The question is at which biaxial strain in the (111) plane the mean nearest-neighbour distance of LaB6 (Pm-3m) reaches 1.847 Å, within 0.002 Å. I answer it with r2SCAN calculations in VASP. Keep in mind that the setup allows -3, -2, -1 and 0 % and nothing else.

At 0 %, the first run comes out at 1.859 Å. The value so far is too high. Since stretching a crystal usually moves its atoms apart, I move to -2 %, which gives 1.838 Å. Going by a straight line through the last two points, the target lies at about -1.1 %. So I take -1 %, the nearest setting, which gives 1.848 Å. This meets the target 1.847 Å within the tolerance, so no further runs are needed.